At what biaxial strain in its plane does the minimum direct gap of MgSnSeS (single layer) reach 1.638 eV, to within 0.010 eV? We answer this with calculations using PBEsol in GPAW 26.7.0. Calculations can only be run at the following settings: 0, +0.75, +1.5 and +2.25 %.

The first run, at 0 %, gives 1.715 eV. At the extreme setting the value is too high. With no setting further out to try, the search has to continue on the opposite side, and +1.5 % is the next candidate. Its result is 1.573 eV. From a straight line through the two most recent points, the target lies near +0.81 %. At +0.75 %, the nearest available setting, the result is 1.641 eV. The target of 1.638 eV is met within the tolerance, and the search ends here.